Setting biaxial strain in the (001) plane to reach a chosen mean nearest-neighbour distance in GaInO3 (Cm)

The aim is to find the biaxial strain in the (001) plane at which GaInO3 (Cm) attains a mean nearest-neighbour distance of 1.9677 Å (tolerance 0.0006 Å). Calculations with PET-OMat-S+D3(BJ) in UPET 0.3.1 are used to answer this. Results can be obtained at 0, +1.2, +2.4 and +3.6 %. Intermediate or additional settings are not available.

The first run, at 0 %, gives 1.9565 Å. At this stage the result is too low. It is known that stretching a crystal usually moves its atoms apart. The search therefore moves to +2.4 %, where the value is 1.9625 Å. A straight line through the last two runs reaches the target at about +4.5 %. The nearest available setting, +3.6 %, gives 1.9675 Å. With this result inside the tolerance, the search stops.